**Memo: which of the crystals of space group Pmmm that contain silver meets the wanted density**

I want to find which of the 10 crystals of space group Pmmm that contain silver reaches a density of 7.030 g/cm³, within 0.300 g/cm³. To answer this I calculate one candidate at a time with PBEsol in GPAW.

The table below gives the known mean atomic mass of each candidate.

```
candidate     mean atomic mass (u)
InCuAgPt                       120
CoAg3                           96
InCuAgIr                       120
NbCoCuAg                        81
TiAlCoAg                        60
Li2Al3Ag3                       52
Al4CoNi2Ag                      49
NbCoAgRh                        91
NaSc2AgTeSe3                    73
NbCoAgRu                        90
```

I picked the candidate using earlier results for crystals of space group Pmmm that contain silver, where the density is mostly higher when the mean atomic mass is higher.

The first candidate is Al4CoNi2Ag, with a density of 6.423 g/cm³. That is too low, so the next candidate should have a higher mean atomic mass. I chose Li2Al3Ag3, whose mean atomic mass is 52 u. It gives 5.590 g/cm³. With Li2Al3Ag3 the result moved away from the target. So mean atomic mass alone does not settle it, and I continue. Since the result is below the target, I picked a crystal with a higher mean atomic mass: TiAlCoAg, at 60 u. It gives 7.077 g/cm³. This is the crystal I was looking for, so the search ends here.